Selecting a crystal with a target maximum zone-centre phonon frequency without LO shift from crystals of space group I4/mmm

Among 11 crystals of space group I4/mmm, the search is for a crystal with a maximum zone-centre phonon frequency without LO shift of 257 cm⁻¹, within 10 cm⁻¹, and the candidates are taken one by one and calculated with PBE using VASP.

For all candidates the mean atomic mass is known in advance, as the following table shows.

```
candidate  mean atomic mass (u)
Ba2ZrO4                    61.4
Zr2HfN3                    67.2
Ba2HfO4                    73.9
Ba2TiO4                    55.2
Sc2SO2                     30.8
Li2PdI6                    98.0
NbW4                      165.7
TaAl2Pt                   107.5
BaMo2As2                   95.8
Al2In                      56.3
TiAl3                      32.2
```

For crystals of space group I4/mmm, earlier results indicate that a higher mean atomic mass mostly comes with a lower maximum zone-centre phonon frequency without LO shift. This relation is used to direct the search. The search opens with Ba2TiO4, for which the maximum zone-centre phonon frequency without LO shift comes to 491 cm⁻¹. The result is too high, so a candidate with a higher mean atomic mass is needed, and TaAl2Pt, at 107.5 u, gives 302 cm⁻¹. The result lies above the target, so the next candidate should have a higher mean atomic mass. This is NbW4, whose mean atomic mass is 165.7 u, and it yields 248 cm⁻¹. With this result, the crystal in question is identified as the one that was sought, after three runs in total.